We search for the biaxial strain in the (010) plane that gives ScAl4InN6 (Cm) a band gap of 2.85 eV within 0.01 eV. The band gap is calculated with PW91 in VASP. The geometries used here come from an earlier relaxation with PBEsol. Only the settings -1.5, -0.75, 0, +0.75 and +1.5 % are available for calculation.

Run 1 is at 0 % and gives 2.93 eV. Too high a value results. A second run at +0.75 % is made to find the direction and gives 2.89 eV. A linear estimate from the last two runs places the target near +1.50 %. The run at +1.5 %, the nearest available setting, gives 2.85 eV. The target is met within the tolerance. The search ends with this run.